At what share of Al replaced by Ga does the electronic permittivity of AlH3 (Fd-3m) come to 3.6, within 0.1? Calculations with PBEsol in VASP 6.6.1 provide the answer. Only a fixed set of settings could be run, namely 0, 25, 50 and 75 %.

At 25 %, the first calculation yielded 4.1. Too high a value and no indication of direction led to a second run, at 0 %, which yielded 3.6. This is within the tolerance, so the search ended there after two runs.